# A target electron affinity among films with (11-20) faces

One candidate at a time, the electron affinity of 12 films with (11-20) faces is calculated with PBEsol in Quantum ESPRESSO 7.5 until one comes to 4.725 eV within 0.080 eV. The table sets out the band gap of every candidate, as known from earlier calculations.

| candidate | crystal structure | film | band gap (eV) |
|---|---|---|---|
| CdSiP2(11-20) | – | 8 Å, P at the surface | 0.50 |
| Zn3HgS4(11-20) | P3m1 | 9.6 Å | 1.64 |
| LaOF(11-20) | R-3m | 4.0 Å | 3.72 |
| Cd2PCl(11-20) | R3m | 4.3 Å | 2.01 |
| GaIn4As2P3(11-20) | R3m | 4.2 Å | 1.66 |
| Na3YCl6(11-20) | R-3 | 10.5 Å | 4.40 |
| Cd2PI(11-20) | P3m1 | 4.3 Å | 2.26 |
| ZnHgSeS(11-20) | R3m | 16.3 Å | 0.74 |
| GeSe(11-20) | R3m | 7.8 Å | 0.65 |
| Pb5Se2S3(11-20) | R-3m | 8.5 Å | 1.15 |
| Zn3SeS2(11-20) | R3m | 7.7 Å | 2.41 |
| Zn2Cd2Te3Se(11-20) | – | 9 Å, Se at the surface | 1.44 |

For films with (11-20) faces, earlier data link a larger band gap to a smaller electron affinity in most cases, and this steers the selection. The search starts with Na3YCl6(11-20), which gives 2.596 eV. As the value is below the target, GaIn4As2P3(11-20) is chosen next for its smaller band gap of 1.66 eV. It yields 3.676 eV. The last result is too low, so a crystal with a smaller band gap comes next: CdSiP2(11-20), at 0.50 eV. It gives 4.673 eV. That matches the target of 4.725 eV within the tolerance, so this is the crystal looked for, found after three runs.